### Screening crystals of two elements for a target net spin moment per atom

Which of 9 crystals of two elements reaches a net spin moment per atom of 0.4 μB within 0.1 μB? We answer this by calculating each candidate in turn with PBEsol in CP2K 2026.2. We take the crystal structures as relaxed with PBE and do not relax them again. The table below lists the density of states near the Fermi level of every candidate from earlier calculations.

```json
[
  {"candidate": "Fe5Co3", "structure": "Cmmm", "DOS within 0.2 eV of the Fermi level (states/eV per atom)": 0.593},
  {"candidate": "FeCo7", "structure": "P4/mmm", "DOS within 0.2 eV of the Fermi level (states/eV per atom)": 1.025},
  {"candidate": "Fe5Ni3", "structure": "Cmmm", "DOS within 0.2 eV of the Fermi level (states/eV per atom)": 0.776},
  {"candidate": "Fe7Co", "structure": "P2/m", "DOS within 0.2 eV of the Fermi level (states/eV per atom)": 0.722},
  {"candidate": "Fe5Pt3", "structure": "Cmmm", "DOS within 0.2 eV of the Fermi level (states/eV per atom)": 0.891},
  {"candidate": "TaMn", "structure": "Cmmm", "DOS within 0.2 eV of the Fermi level (states/eV per atom)": 1.125},
  {"candidate": "CoAg", "structure": "WC type", "DOS within 0.2 eV of the Fermi level (states/eV per atom)": 1.054},
  {"candidate": "Ni3Cu", "structure": "I4/mmm", "DOS within 0.2 eV of the Fermi level (states/eV per atom)": 1.268},
  {"candidate": "CoPt", "structure": "P4/mmm", "DOS within 0.2 eV of the Fermi level (states/eV per atom)": 1.133}
]
```

The choice follows a trend in earlier results for crystals of two elements: a higher density of states near the Fermi level usually comes with a smaller net spin moment per atom. The first candidate is CoAg, and its net spin moment per atom comes out as 0.9 μB. The result exceeds the target. We therefore pick CoPt, whose density of states near the Fermi level is higher at 1.133 states/eV per atom, and obtain 1.2 μB. Against expectation from the density of states near the Fermi level, the value for CoPt lies further from the target. We carry on with the search. Since the value lies above the target, we choose a higher density of states near the Fermi level and calculate Ni3Cu (1.268 states/eV per atom), which gives 0.4 μB. It is the crystal the search is after, so no further candidate is checked.